This search seeks the biaxial strain in its plane for which the mean nearest-neighbour distance of ScAlCl6 (single layer) equals 2.377 Å within 0.001 Å. All runs are PET-OMat-S calculations in UPET 0.3.1. Only the settings 0, +0.75, +1.5 and +3 % are available for calculation.

At +3 %, the first run yields 2.386 Å. The search has so far given a value that is too high. We used the fact that stretching a crystal usually moves its atoms apart to choose the next setting. That setting is +1.5 %. The result is 2.377 Å. The deviation from 2.377 Å is within the tolerance. In total, the search took two runs.